### Screening of crystals that contain indium for a chosen maximum zone-centre phonon frequency without LO shift

Using MACE 0.3.16 with MACE-MPA-0+D3(BJ), maximum zone-centre phonon frequency without LO shift is calculated candidate by candidate to find which of 9 crystals that contain indium reaches 446.87 cm⁻¹ within 20.00 cm⁻¹. As a starting point, the table below gives the volume per atom of each candidate from earlier calculations.

| candidate | volume per atom (Å³) |
|---|---|
| InAgP2O6 (C2) | 13.87 |
| InTlP2 (R3m) | 26.47 |
| YInCO (P6_3mc) | 16.10 |
| Ca2InSbO6 (P4/mmm) | 13.45 |
| GaInS2 (P-6m2) | 24.08 |
| In4SbAs2P (P3m1) | 29.38 |
| LaSc4InN6 (C2/m) | 12.56 |
| Ti2InAgO6 (I-42m) | 11.20 |
| InP (zinc blende) | 25.97 |

Within crystals that contain indium, previous results link a larger volume per atom mostly to a lower maximum zone-centre phonon frequency without LO shift. The next candidate is chosen with this in mind.

First in line is LaSc4InN6, with a maximum zone-centre phonon frequency without LO shift of 609.32 cm⁻¹. Since the value is too high, YInCO is tried next, having a larger volume per atom of 16.10 Å³. It yields 452.21 cm⁻¹. This identifies the crystal sought, which concludes the search.